We searched 10 crystals that contain magnesium for one with an elastic constant C44 of 41.57 GPa, to within 3.00 GPa. Candidates were calculated one after the other with r2SCAN+D3(BJ) in the unnamed code. The table below gives the mean nearest-neighbour distance for each candidate, as obtained in earlier calculations.

| candidate | mean nearest-neighbour distance (Å) |
|---|---|
| MgGeO3 (R-3) | 1.8890 |
| Mg4Hg2Te3Se3 (P3m1) | 2.6462 |
| MgCuBi (half-Heusler) | 2.7321 |
| Mg2TiSiO6 (R3) | 1.8482 |
| LiMgBi (half-Heusler) | 2.7883 |
| MgSnO3 (R-3) | 2.0321 |
| Mg2HfSiO6 (R3) | 1.8709 |
| MgGeN2 (P3m1) | 1.8664 |
| MgTiO3 (R-3) | 1.8959 |
| MgI2 (P4_2/nmc) | 2.7400 |

Earlier results for crystals that contain magnesium show that those with a larger mean nearest-neighbour distance mostly have a lower elastic constant C44. We use this to guide the choice of candidates.

For the first candidate, MgGeN2, the calculation yields an elastic constant C44 of 60.22 GPa.

This is too high, so the next candidate should have a larger mean nearest-neighbour distance. We chose MgSnO3, with a mean nearest-neighbour distance of 2.0321 Å, which gives 79.71 GPa.

The result for MgSnO3 moved away from the target, against the rule of thumb, so the mean nearest-neighbour distance is not all that matters here. The search continues nonetheless. Since the result is too high, we moved to a larger mean nearest-neighbour distance and calculated MgCuBi (2.7321 Å), obtaining 42.36 GPa.

The search is complete: this is the crystal being looked for.